Using r2SCAN+D3(BJ)-ATM in the unnamed code, the band gap is calculated candidate by candidate until one of the 8 films that contain silver comes within 0.060 eV of 0.379 eV.

The table below lists the mean nearest-neighbour distance of each candidate, taken from earlier calculations.

| candidate | crystal structure | film | mean nearest-neighbour distance (Å) |
|---|---|---|---|
| TiAl2Ag(110) | P4/mmm | 8.1 Å | 2.7590 |
| In2AgAsSe2(100) | I-4m2 | 10.7 Å | 2.5934 |
| Cu2Ag3(101) | P4/nmm | 11.2 Å | 2.6317 |
| AgSbS(100) | Pnma | 18.5 Å | 2.4549 |
| Ag3AsS4(100) | Pmn2_1 | 11.6 Å | 2.2956 |
| Ag2S3(010) | Fdd2 | 12.3 Å | 2.2314 |
| InAgSe2(110) | I-42d | 10.7 Å | 2.5705 |
| ZrZnAgC2(100) | I-4m2 | 6.1 Å | 2.0227 |

Guided by earlier results for films that contain silver, the search assumes that a larger mean nearest-neighbour distance mostly means a smaller band gap.

Starting with TiAl2Ag(110), the calculation gives 0.000 eV. Too low. The search turns to Cu2Ag3(101), whose mean nearest-neighbour distance of 2.6317 Å is smaller, and finds 0.000 eV. That is too low, so a crystal with a smaller mean nearest-neighbour distance comes next: AgSbS(100), with 2.4549 Å. It gives 0.396 eV. Here the search is complete. This is the crystal that matches 0.379 eV.